The aim was to find the share of Pb replaced by Sn for which CsPbI3 (Pnma) has a formation energy of -1.166 eV/atom, to a tolerance of 0.004 eV/atom. Calculations were carried out with PBE in CP2K 2026.2. Runs are available at 0, 25, 50, 75 and 100 % and at no other settings.

An initial calculation at 100 % returned -1.098 eV/atom. An extreme setting was used for the first run, and its value exceeded the target. The remaining candidates therefore all lay to one side of it. Moving to 50 % gave -1.143 eV/atom.

A linear estimate based on the last two runs places the target near 24 %. We therefore calculated at 25 %, the closest available setting, and obtained -1.165 eV/atom. With this value inside the tolerance, the search was concluded.